For H4C9N2O (C2/m), I look for the pressure at which the band gap comes to 1.341 eV, within 0.008 eV, using rVV10 in VASP 6.6.1. The available runs cover 0, 0.5, 1, 1.5 and 2 GPa, with nothing in between.

Starting at 0 GPa, I get a value of 1.388 eV. The first run was made at an extreme of the available settings, and the value obtained was too high. Only the settings on one side therefore remain, and 1 GPa is taken next. It gives 1.299 eV. Going by a straight line through the last two points, the target lies at about 0.53 GPa. So I take 0.5 GPa, the nearest setting, which gives 1.339 eV. It falls within the tolerance, which ends the search after three runs.